The task was to find the thickness of a film with (110) faces that brought the surface energy of RuGe (CsCl type) to 1.693 J/m², within 0.007 J/m². Each run was a PBEsol calculation done in GPAW 26.7.0. We restricted ourselves to 4.2, 8.5, 12.7 and 17 Å, because no calculations could be carried out at any other setting.

We began with a run at 12.7 Å, which gave 1.569 J/m².

We were below the target and did not yet know the direction, so we tested 4.2 Å. The result was 1.698 J/m².

Since this was close enough to the target of 1.693 J/m², no further runs were needed.